This section finds the strain along [100] under uniaxial stress at which YSc4GaN6 (P2/m) has a density of 4.93 g/cm³, within 0.01 g/cm³. The runs use r2SCAN in VASP. Runs are available only at 0, +1.5, +3 and +4.5 %.

The first setting is 0 %. It gives 4.98 g/cm³.
So far the value is too high. It is known that stretching a crystal usually lowers its density. The search therefore moves to +3 %, which gives 4.89 g/cm³.
A straight line through the last two runs reaches the target at about +1.7 %. The nearest setting available is +1.5 %. It gives 4.93 g/cm³.
This lies close enough to the target of 4.93 g/cm³. The search stops after three runs.